The target is a lattice parameter a of 7.9143 Å, within 0.0200 Å, among 11 crystals of space group Fm-3m that contain oxygen. Each candidate is calculated in turn with PET-OMat-S, using UPET 0.3.1.

Known values of mean atomic mass for all candidates are listed below.

| candidate | mean atomic mass (u) |
|---|---|
| Pr2TiCdO6 | 53.81 |
| Sr2MnFeO6 | 38.20 |
| Sr2MnBiO6 | 53.52 |
| Ba2YNbO6 | 55.25 |
| La2TiNiO6 | 48.04 |
| CaAl2GeO6 | 26.27 |
| BaSrTi2O6 | 41.67 |
| Ba2LiOsO6 | 56.78 |
| Y2AlBiO6 | 50.98 |
| BaTi2PbO6 | 53.63 |
| Y2ScAlO6 | 34.57 |

The choice is guided by earlier results for crystals of space group Fm-3m that contain oxygen: those with a higher mean atomic mass mostly have a larger lattice parameter a.

1. Ba2LiOsO6 comes first. Its lattice parameter a is 8.1995 Å.
2. Too high a value calls for a lower mean atomic mass. The candidate La2TiNiO6, with 48.04 u, is calculated next and gives 7.8582 Å.
3. Linear estimate: a mean atomic mass near 49.48 u. The closest remaining candidate is Y2AlBiO6, at 50.98 u, with a result of 8.1495 Å.

Search outcome: based on the results so far and the rule that guided the search, the wanted crystal should have a mean atomic mass between 48.04 u and 50.98 u. None of the untried candidates falls in that range. The closest result was that of La2TiNiO6, at 7.8582 Å.